**A search for density among crystals that contain tellurium**

Among 14 crystals that contain tellurium, which one reaches a density of 5.738 g/cm³, within 0.100 g/cm³? Calculations with AM05 in SIESTA go through them one at a time. The mean atomic mass of each candidate is already known and is listed below.

| candidate | structure | mean atomic mass (u) |
|---|---|---|
| PtTe2 | CdI2 type | 150 |
| Ga2TeS | P4/mmm | 75 |
| SnPb3Te4 | P4/mmm | 156 |
| BaTe | rock salt | 132 |
| Mg2Cd2TeS3 | Pmmm | 62 |
| Mg2ZnTe3 | P-3m1 | 83 |
| Mg2GaAgTe4 | I-42m | 92 |
| GaCuBTe4 | I-4 | 93 |
| In2TeS | P4/mmm | 97 |
| Zn2Pb6Te5Se3 | Amm2 | 141 |
| CaGa2Te4 | Cccm | 99 |
| Hg2TeSe | R3m | 152 |
| LiAlCd2Te4 | I-42m | 96 |
| Ti5Te8 | C2/m | 97 |

For crystals that contain tellurium, earlier data suggest the mean atomic mass and the density mostly rise together: a higher mean atomic mass usually means a higher density. This steers the search.

1. Candidate one is PtTe2, and it gives 10.039 g/cm³.
2. Too high, so the next pick has a lower mean atomic mass. That is Mg2Cd2TeS3, at 62 u, and it comes out at 4.885 g/cm³.
3. A straight line through the last two results puts the target at a mean atomic mass of about 77 u. Of the crystals left, Ga2TeS comes nearest, at 75 u, and gives 5.742 g/cm³.

This is the crystal we were looking for, found after three runs.